Search across 15 crystals of space group P2_1/m. Target density of states near the Fermi level: 0.14 states/eV per atom ± 0.02 states/eV per atom. Each candidate is run with PBE in VASP 6.6.1. Structures were relaxed beforehand with PBEsol. Mean atomic mass, already available, per candidate:

```
candidate  mean atomic mass (u)
TiPtSi2                      75
CuPd2Sn                      99
TiPdSi2                      53
Ru2SiGe                      76
NiIrGe2                      99
Pt2SiGe                     123
PtIrSi2                     111
NiPdSiGe                     66
Pd2SiGe                      78
TiIrSi2                      74
CuAu2Sn                     144
NiPtSiGe                     89
PdPtSiGe                    101
CoNiRu                       73
ZrTiSi2                      49
```

For crystals of space group P2_1/m, a higher mean atomic mass has mostly gone with a lower density of states near the Fermi level in earlier results. That trend steers the selection.

1. First candidate: NiPdSiGe. Density of states near the Fermi level: 0.37 states/eV per atom.
2. Result too high. Next candidate NiPtSiGe, mean atomic mass 89 u, higher than before. Result 0.36 states/eV per atom.
3. The result is above target, so PtIrSi2, with a higher mean atomic mass of 111 u, is next. It gives 0.13 states/eV per atom.

Target met. This crystal ends the search after three runs.